The task is to find, among 12 films that contain tungsten, a crystal with a density of states near the Fermi level of 1.004 states/eV per atom. The tolerance is 0.030 states/eV per atom. The calculations use PBE in VASP, one candidate at a time.

The mean nearest-neighbour distance of every candidate is known from earlier calculations. It is shown below.

```
candidate,crystal structure,film,mean nearest-neighbour distance (Å)
Fe2Ni2W(0001),–,"8 Å, W at the surface",2.35
WP(100),–,"9 Å, P at the surface",2.45
W2Mo(010),Fmmm,11.3 Å,2.69
ReW2Mo(010),–,"9 Å, Mo at the surface",2.68
AlFe2W(110),Heusler,8.3 Å,2.46
WMo2(010),Fmmm,6.7 Å,2.68
NbW3C4(100),Imm2,7.4 Å,2.12
Ta3WO8(010),Cmmm,3.5 Å,1.98
HfTaWC3(001),–,"10 Å, W at the surface",2.19
TiNi4W(100),C2/m,15.7 Å,2.54
TiTaW2(010),–,"9 Å, Ti at the surface",2.71
HfW(100),Cmmm,11.7 Å,2.78
```

Earlier results for films that contain tungsten show a pattern. Those with a larger mean nearest-neighbour distance mostly have a higher density of states near the Fermi level. This guides our choice among them.

1. The first crystal tried is TiTaW2(010). The result is 1.352 states/eV per atom.
2. This result is too high. A crystal with a smaller mean nearest-neighbour distance is tried next. That is WP(100), with a mean nearest-neighbour distance of 2.45 Å. It gives 0.560 states/eV per atom.
3. A straight line through the last two results puts the target at a mean nearest-neighbour distance of about 2.60 Å. Among the remaining candidates, TiNi4W(100) comes nearest, at 2.54 Å. It gives 0.861 states/eV per atom.
4. Since the result is too low, the next candidate has a larger mean nearest-neighbour distance. It is ReW2Mo(010), whose mean nearest-neighbour distance is 2.68 Å. The calculation gives 1.005 states/eV per atom.

The value meets the target of 1.004 states/eV per atom. The search ends with this crystal.